We searched for the pressure that brought the band gap of AlB7N8 (Cm) to 1.418 eV, to within 0.010 eV, using PBE+D3(BJ) calculations in VASP. Only a fixed set of settings was available for the simulations: 0, 1, 2 and 4 GPa.

The search began at 0 GPa, which gave 1.661 eV. The first run had used the setting at one end of the range, and its value came out too high. That left only settings on one side, so the next run used 2 GPa, which gave 1.491 eV. The result moved toward the target without reaching it, so the search continued to 4 GPa, which gave 1.411 eV. That was close enough to 1.418 eV, and the search ended after three runs.